## Search over biaxial strain in the (0001) plane for the volume per atom of Al4SbAs3 (R3m)

At which biaxial strain in the (0001) plane does Al4SbAs3 (R3m) reach a volume per atom of 24.35 Å³, within 0.08 Å³? Runs with PBE in VASP 6.6.1 answer this. The grid of settings is fixed at -2, -1, 0, +1 and +2 %, so every run has to use one of these.

The first calculation, at -1 %, returns 24.77 Å³. As stretching a crystal usually gives it more volume, a value that is too high calls for a step toward -2 %. That run gives 24.39 Å³. This is within tolerance of the target, so the search ends.